Finding the share of As replaced by P at which ZnGeAs2 (I-42d) reaches a set lattice parameter a

For ZnGeAs2 (I-42d), the lattice parameter a depends on the share of As replaced by P. Runs with r2SCAN in VASP 6.6.1 find the share of As replaced by P that gives 5.44 Å, within 0.01 Å. Calculations can be done at 0, 25, 50, 75 and 100 % and at no other setting.

First run at 50 %. Result: 5.55 Å. This is too high. The direction is not yet known, so a second run is made at 25 %. It gives 5.62 Å. A straight line through the last two runs reaches the target at about 89 %. The nearest available setting is 100 %. It gives 5.44 Å. The run at 100 % gives 5.44 Å. This meets the target of 5.44 Å. Total: three runs.